## Which of the crystals of two elements has the wanted minimum direct gap

Task: among 10 crystals of two elements, identify one whose minimum direct gap is 2.85 eV to within 0.10 eV. The minimum direct gap is obtained with PBE0+D3(BJ) calculations in the unnamed code, one crystal at a time. Before these calculations, the structures were relaxed with PBEsol.

The candidates are listed below with their mean atomic mass, which is known beforehand.

```
candidate        mean atomic mass (u)
Nb2O5 (Cmmm)                       38
AlN (rock salt)                    20
MgH2 (Imma)                         9
Nb2O5 (Pmmn)                       38
InAs (wurtzite)                    95
MgH2 (rutile)                       9
Nb2O5 (P2/m)                       38
MgH2 (Pa-3)                         9
AgBr (wurtzite)                    94
Cu2O (Pn-3m)                       48
```

For crystals of two elements, earlier results show the minimum direct gap is mostly smaller where the mean atomic mass is higher. That points the way.

The first candidate is Nb2O5 (Cmmm). Its minimum direct gap comes out at 4.27 eV. The result is too high, so a crystal with a higher mean atomic mass comes next: Cu2O, with a mean atomic mass of 48 u. It gives 2.85 eV. This is the crystal we were looking for, so the search ends here.